For Al2PN (R3m), the task is to tune the biaxial strain in the (0001) plane until the in-plane stress is 4.57 GPa to within 0.50 GPa. The calculations were done with PBEsol in VASP 6.6.1. The calculations can only be done at -2.4, -1.2, +1.2 and +2.4 %. Any answer has to come from that set.

Starting at +1.2 %, the result is 2.30 GPa.

As the value is too low and more stretching needs more tensile stress, the search shifts to +2.4 %. That run gave 4.81 GPa.

Good enough, as it's inside the tolerance, and the search ends there.